### Target surface energy within films with (10-10) faces: candidate search

Which of 14 films with (10-10) faces has a surface energy of 4.06 J/m², within 0.10 J/m²? Candidates are calculated one after another with r2SCAN in VASP. The table below lists the mean nearest-neighbour distance of every candidate, as obtained in earlier calculations.

<table>
<tr><th>candidate</th><th>crystal structure</th><th>film</th><th>mean nearest-neighbour distance (Å)</th></tr>
<tr><td>HfN(10-10)</td><td>NiAs type</td><td>5.4 Å</td><td>2.1679</td></tr>
<tr><td>NbN(10-10)</td><td>NiAs type</td><td>12.8 Å</td><td>2.1778</td></tr>
<tr><td>ZrVN2(10-10)</td><td>R-3m</td><td>3.6 Å</td><td>1.9873</td></tr>
<tr><td>LiC6(10-10)</td><td>P6/mmm</td><td>7.5 Å</td><td>1.4843</td></tr>
<tr><td>PdTe(10-10)</td><td>NiAs type</td><td>3.6 Å</td><td>2.7091</td></tr>
<tr><td>Ta2C(10-10)</td><td>CdI2 type</td><td>10.7 Å</td><td>2.1551</td></tr>
<tr><td>TaN(10-10)</td><td>P-62m</td><td>7.5 Å</td><td>2.0872</td></tr>
<tr><td>MgZnO2(10-10)</td><td>R-3m</td><td>5.2 Å</td><td>1.9152</td></tr>
<tr><td>TiPdGe(10-10)</td><td>P-62m</td><td>18.9 Å</td><td>2.5512</td></tr>
<tr><td>Ta2NbC3(10-10)</td><td>P-3m1</td><td>8.2 Å</td><td>2.0826</td></tr>
<tr><td>Hf2TiC3(10-10)</td><td>P-3m1</td><td>5.5 Å</td><td>2.0686</td></tr>
<tr><td>MgAl2AgAu2(10-10)</td><td>P-3m1</td><td>15.5 Å</td><td>2.6482</td></tr>
<tr><td>Na3P(10-10)</td><td>P6_3/mmc</td><td>8.5 Å</td><td>2.6940</td></tr>
<tr><td>AlInAs2(10-10)</td><td>P-3m1</td><td>6.7 Å</td><td>2.6530</td></tr>
</table>

Among films with (10-10) faces, a larger mean nearest-neighbour distance has mostly been found together with a lower surface energy in earlier calculations, and the search is guided accordingly.

1. First, HfN(10-10) is calculated. Its surface energy is 2.12 J/m².
2. Too low. A smaller mean nearest-neighbour distance is chosen next, that of LiC6(10-10) (1.4843 Å), which yields 3.98 J/m².

The search among the crystals ends here, since this one fulfils the condition.